Among 12 crystals that contain tantalum, one with a density of 7.691 g/cm³, within 0.300 g/cm³, is sought. Each candidate gets a separate PBE calculation in GPAW.

For guidance, the mean atomic mass of each candidate is given here.

```
candidate,structure,mean atomic mass (u)
TaAgW2,Cmm2,164.12
TaVMoSi6,P2,55.15
TiTaSiGe,Pmmn,82.38
HfTa3Si2Ge2,Pm,115.35
TaInS2,P-6m2,89.97
Ta2CN,P-62m,96.98
Zr3Ta3Pb4,Amm2,164.53
K2TaNbO6,P4/mmm,44.80
ZrTaCN,R3m,74.55
ZrTa3Si4,Pmm2,93.30
Y2TaNbO8,P1,48.30
TaVSi2,R-3m,72.02
```

In earlier results for crystals that contain tantalum, those with a higher mean atomic mass mostly have a higher density. The choice of candidate follows this trend. Candidate one is TaVMoSi6, at 6.650 g/cm³. Since the result lies below the target, ZrTaCN comes next, with a higher mean atomic mass of 74.55 u. Its value is 10.572 g/cm³. A linear estimate gives a mean atomic mass of about 60.30 u for the target. Among those left, TaVSi2 with 72.02 u is closest, and its value is 7.530 g/cm³. This crystal is the one sought, and the search ends.